The question here is which of the 11 crystals that contain tellurium comes to a band gap of 0.346 eV, to within 0.040 eV. Calculations are done one candidate at a time, with LDA in the unnamed plane-wave code.

The table below lists the volume per atom of each candidate, taken from earlier calculations.

\begin{tabular}{lrr}
\hline
candidate & structure & volume per atom (Å³) \\
\hline
GeTe & R3m & 25.53 \\
Mg2CdHg2Te3S2 & Cm & 28.56 \\
Pb3TeS2 & Cmcm & 27.61 \\
Rb2TeBr3Cl3 & Fmm2 & 29.24 \\
GaAsTeSe2 & R3m & 22.54 \\
Re2TeSe2S & P3m1 & 19.41 \\
Zn2Cd4Te4SeS & C2 & 28.21 \\
ZnCdTe2 & R3m & 29.85 \\
AlAgTe2 & I-42d & 28.96 \\
Mg3Hg2Te3S2 & Cm & 28.33 \\
P4Te3 & R-3m & 21.20 \\
\hline
\end{tabular}

Among crystals that contain tellurium, a larger volume per atom has mostly gone with a larger band gap in earlier results. The search used this as a guide. AlAgTe2 is calculated first and gives 1.099 eV. As the result exceeds the target, the next candidate has a smaller volume per atom. GaAsTeSe2 (22.54 Å³) yields 0.000 eV. On a linear estimate the target corresponds to a volume per atom of about 24.56 Å³. Among those left, GeTe lies closest with 25.53 Å³. Its result is 0.358 eV. This crystal is therefore the one sought, and the search ends here.